Task for GaIn4As5 (Cm): tune the share of In replaced by Al until the mean nearest-neighbour distance hits 2.5776 Å, within 0.0060 Å. All runs use PBEsol in VASP. We can run the calculations only at 0, 37.5, 50, 75 and 100 %.

First run at 50 %: 2.4915 Å. That is too low, and one run does not show which way to go. A second run at 100 % gives 2.4564 Å. The last step goes the wrong way. We switch to 37.5 %, on the other side, and get 2.5042 Å. We continue in the same direction, to 0 %, since the last step falls short. Result: 2.5812 Å. The value is close enough to 2.5776 Å, so the search closes after four runs.

Below, every run from this note appears in the order of execution.

```
share replaced (%),mean nearest-neighbour distance (Å)
50,2.4915
100,2.4564
37.5,2.5042
0,2.5812
```